The question considered here is at which share of Be replaced by Mg the mean nearest-neighbour distance of BeTe (zinc blende) reaches 2.768 Å, to within 0.020 Å. It is answered by calculations with SevenNet-l3i5+D3(BJ) in SevenNet. It should be understood that results can be obtained solely at 0, 25, 75 and 100 %.

A first calculation at 25 % yields 2.484 Å. The result lies below the target. To establish which way to move, a second run is made at 75 %, yielding 2.593 Å. Proceeding further in the same direction, the next run is made at 100 %. It gives 2.776 Å. The deviation from the target is within the tolerance, and the search ends here. Interpolated between the runs, the exact target of 2.768 Å lies at approximately 98.9 %.